# Search over thickness of a film with (0001) faces for a wanted band gap of ZnSnO3 (R-3)

What thickness of a film with (0001) faces brings the band gap of ZnSnO3 (R-3) to 2.39 eV, within 0.03 eV? This was settled by calculations with r2SCAN, using VASP. Calculations are restricted to the settings 4.7, 9.4, 14 and 18.7 Å, and no others can be run.

A value of 3.08 eV was obtained from the first run, at 4.7 Å. Since the first run already used an extreme setting and its value came out too high, the search could only continue in one direction. The next run was made at 14 Å, which gave 2.50 eV. The last step went the right way but not far enough, so 18.7 Å, further on, was run next. It gave 2.39 eV. The target of 2.39 eV is met within the tolerance, so no further runs were needed.

All runs described above are listed below in the order in which they were made.

| thickness (Å) | band gap (eV) |
|---|---|
| 4.7 | 3.08 |
| 14 | 2.50 |
| 18.7 | 2.39 |